**Setting the strain along [001] under uniaxial stress so that GaBi (zinc blende) has the required mean nearest-neighbour distance**

Problem: at which strain along [001] under uniaxial stress does the mean nearest-neighbour distance of GaBi (zinc blende) reach 2.738 Å, to within 0.001 Å? This is answered by calculations with PBEsol in the unnamed code. Restrict the search to -1.6, -0.8, 0, +0.8 and +1.6 %, since these are the only settings at which runs can be carried out.

Starting at 0 %, the calculation gives 2.742 Å.

The current result is too high. Given that stretching a crystal usually moves its atoms apart, -1.6 % is the sensible next choice, and it yields 2.738 Å. This falls within the tolerance, which ends the search.